The aim was to find the biaxial strain in the (0001) plane at which the band gap of CdGeO3 (R-3c) reached 1.31 eV within 0.03 eV. This was determined from WC calculations in GPAW. All crystal structures had been relaxed with PBEsol before these calculations. The grid of settings comprised -2, -1, 0, +1 and +2 % only.

At 0 %, the initial calculation yielded 1.06 eV.
The value was too low. To establish which way to proceed, a second run was carried out at +1 %, with the result 0.93 eV.
The straight line through the previous two runs crossed the target at about -1.9 %. At -2 %, the setting nearest to this, the value was 1.30 eV.
This agreed with the target of 1.31 eV within the tolerance, and no more runs were needed after three runs.